Using AM05 in SIESTA 5.4.2, I vary the share of Sn replaced by Ge until the mean nearest-neighbour distance of Si5Sn3 (Cm) is 2.3951 Å to within 0.0020 Å. My runs have to be done at one of 0, 33.3, 66.7, 83.3 and 100 %.

The first run, at 0 %, gives 2.4544 Å. My starting point was already at the end of the range, and the result there was too high. That leaves only one direction to go, so the next run was 33.3 %, which gave 2.4258 Å. The linear estimate from the last two runs is about 69 %. I used 66.7 %, the closest setting, and got 2.4022 Å. A straight line through the last two runs reaches the target at about 77 %. The nearest setting available is 83.3 %, which gives 2.3898 Å. The search ends here. 2.3951 Å lies between what 66.7 % and 83.3 % give, and there is nothing available between them. Both results are outside tolerance. Closest: 83.3 %, 2.3898 Å. Linear estimate for the target: about 76 %.